The volume per atom of Al2CoRu (Heusler) as a function of pressure

This section follows a search for the pressure at which the volume per atom of Al2CoRu (Heusler) equals 11.319 Å³ within 0.050 Å³, using PBEsol in VASP. The calculations can only be run at the following settings: 0, 5, 10, 15 and 20 GPa.

A first calculation at 0 GPa yields 12.276 Å³. Our current result is too high. We know from physics that pressure lowers the volume per atom. This points to 5 GPa as the next setting, and the calculation gives 11.995 Å³. A straight line through the last two runs reaches the target at about 17.0 GPa. The nearest setting available is 15 GPa, which gives 11.518 Å³. Drawing a straight line through the last two results, we expect the target near 19.2 GPa. We run the closest available setting, 20 GPa, and obtain 11.313 Å³. With this value inside the tolerance, the search is complete after four runs.